Finding a crystal with a wanted electron affinity among films with (010) faces

Using VASP with PBE+D3, the electron affinity is calculated for one candidate at a time, to find which of 10 films with (010) faces has a value of 4.71 eV, within 0.02 eV. For the relaxation of the crystal structures, PBE was used, a different method from the one behind these values. The table below lists the band gap of each candidate, taken from earlier calculations.

| candidate | crystal structure | film | band gap (eV) |
|---|---|---|---|
| Al5Ga5In5Sb6As9(010) | – | 10 Å, Sb at the surface | 0.3 |
| AlGa2P3(010) | Imm2 | 11.7 Å | 1.2 |
| Al3InSb2P2(010) | Cm | 10.6 Å | 0.9 |
| Al5Ga5In5As9P6(010) | – | 10 Å, P at the surface | 0.8 |
| Cd2SnO4(010) | Pbam | 5.1 Å | 0.9 |
| AlGaInAs3(010) | – | 10 Å, As at the surface | 0.8 |
| Si2GeN4(010) | P2_1/m | 6.0 Å | 1.5 |
| LiInSe2(010) | Pna2_1 | 12.8 Å | 1.8 |
| BaPSe3(010) | P2_1/c | 8.1 Å | 0.1 |
| SiGeO4(010) | P2_1/c | 8.7 Å | 2.8 |

Among films with (010) faces, a larger band gap has mostly been found together with a larger electron affinity in earlier results, so this helped decide which candidate to try next.

For the first candidate, Al5Ga5In5Sb6As9(010), the calculated electron affinity is 4.08 eV. This is too low, so the next candidate has a larger band gap: Si2GeN4(010), with 1.5 eV. It gives 4.71 eV. This result is close enough to the target of 4.71 eV, so the search ends with this crystal after two runs.